This search covers 9 crystals of space group P4/nmm that contain germanium. The target is a maximum zone-centre phonon frequency without LO shift of 217 cm⁻¹, within 5 cm⁻¹, and each candidate gets its own PET-OMat-S run in UPET.

Earlier calculations provide the following values of volume per atom for the candidates.

```
candidate   volume per atom (Å³)
ZrAgGe2                   18.385
ZrTiGe                    18.691
AlFe2Co4Ge                11.669
EuPd2Ge2                  19.654
LiAlGe                    18.415
ZrNiGe2                   16.343
PdRuGe                    15.550
CoPdGe                    13.857
HfTiGe                    18.460
```

Among crystals of space group P4/nmm that contain germanium, volume per atom and maximum zone-centre phonon frequency without LO shift mostly move in opposite directions: a larger volume per atom tends to mean a lower maximum zone-centre phonon frequency without LO shift. This guides our choice.

For PdRuGe, the first candidate, the maximum zone-centre phonon frequency without LO shift is 269 cm⁻¹.

Too high. Next is LiAlGe, whose volume per atom is larger, at 18.415 Å³. The result is 330 cm⁻¹.

For LiAlGe, the value moved away from the target. The volume per atom does not explain everything, so we keep searching. Since the result is too high, the next candidate has a larger volume per atom: EuPd2Ge2, at 19.654 Å³, giving 214 cm⁻¹.

That matches 217 cm⁻¹. The search ends after three runs.